Which of 14 crystals that contain gallium has a minimum direct gap of 4.12 eV, within 0.20 eV, is settled here by calculating the candidates one after another with rSCAN in VASP. The crystal structures had been relaxed beforehand with PBEsol. Listed below is the mean atomic mass of each candidate, which is already known.

```
candidate,structure,mean atomic mass (u)
Ga5InP6,Cm,54.11
Ga5InAs6,Cm,76.08
Ga2O3,C2/m,37.49
Ga2AsP,Cm,61.34
Al2Ga3P5,Imm2,41.80
Al2Ga2PN3,Pm,33.30
AlGa3O6,R3,33.21
Sc2GaInN4,P4/mmm,41.31
Ga5InN6,Cm,45.62
AlGaO3,Cm,28.94
Sc4GaN5,R-3m,31.96
AlGa2P3,P3m1,43.23
Al3Ga4N7,R3m,32.71
Ga5InSb6,Cm,99.50
```

For crystals that contain gallium, earlier results indicate that a higher mean atomic mass usually comes with a smaller minimum direct gap. The search uses this as a guide.

1. Starting with Ga5InN6, the calculation gives 1.67 eV.
2. With the value too low, Sc4GaN5 follows, having a lower mean atomic mass of 31.96 u. It gives 1.72 eV.
3. Too low a result points to a lower mean atomic mass, and AlGaO3, at 28.94 u, is calculated next, yielding 4.04 eV.

The tolerance is satisfied, which identifies this crystal as the one the search was looking for.